Task: find the pressure at which AlGaInP3 (Cm) has a lattice parameter b of 3.988 Å, within 0.006 Å. The runs use GFN1-xTB in tblite 0.8.0. The choice of setting is limited to 0, 1, 2 and 4 GPa.

Start at 0 GPa. The result is 4.034 Å. At this point the value is too high. The next setting follows from a known fact: pressure usually shortens the lattice parameters. So we take 1 GPa. This gives 4.017 Å.

Draw a straight line through the last two results. It meets the target near 2.7 GPa. So the next run is at 2 GPa, which gives 4.000 Å. This moved toward the target, but not far enough. The next run is at 4 GPa. It gives 3.970 Å. The results for 2 GPa and 4 GPa bracket 3.988 Å. Both miss the tolerance. We report 2 GPa as the closest, with 4.000 Å. A straight line through the two results gives about 2.8 GPa for the target.

The table gives every run from above, in the order of calculation.

| pressure (GPa) | b (Å) |
|---|---|
| 0 | 4.034 |
| 1 | 4.017 |
| 2 | 4.000 |
| 4 | 3.970 |